## Finding the biaxial strain in the (001) plane that gives NiPdGe2 (P2_1/c) a target volume per atom

For NiPdGe2 (P2_1/c), we search for the biaxial strain in the (001) plane that gives a volume per atom of 15.30 Å³ within 0.03 Å³, using PBE in VASP 6.6.1. The data set contains runs at -1.5, 0, +1.5 and +3 % only.

Starting at -1.5 %, the calculation gives 15.10 Å³.

The current value is too low, and stretching a crystal usually gives it more volume. The search therefore continues with 0 %, where it finds 15.29 Å³. The result is close enough to the target, and no further run is needed.